**Selecting from crystals that contain aluminium by effective electron mass**

The question is which of 10 crystals that contain aluminium reaches an effective electron mass of 0.082 mₑ, with a tolerance of 0.020 mₑ. PBEsol calculations in Quantum ESPRESSO 7.5 test one candidate at a time. From earlier calculations, the minimum direct gap of every candidate is already known.

| candidate | structure | minimum direct gap (eV) |
|---|---|---|
| Al4In3As4P3 | R3m | 0.77 |
| Sc2AlIn3N6 | Pmm2 | 1.14 |
| Al2InF9 | P4/mmm | 5.13 |
| ScAl2Ga3N6 | P31m | 2.73 |
| Al2SnO5 | Pnma | 2.58 |
| AlInB2N4 | P3m1 | 0.92 |
| LaYAl2O6 | P4/mmm | 3.23 |
| AlAsO4 | I-4 | 4.37 |
| AlGa2SbAs2 | Imm2 | 0.41 |
| ZnAl2GeN4 | Pm | 1.52 |

The choice rests on earlier results for crystals that contain aluminium, in which a larger minimum direct gap mostly comes with a larger effective electron mass. First up is ZnAl2GeN4, with a result of 0.233 mₑ. Since the value is too high, Al4In3As4P3 follows, with its smaller minimum direct gap of 0.77 eV. The result is 0.082 mₑ. This crystal meets the target within the tolerance, which ends the search.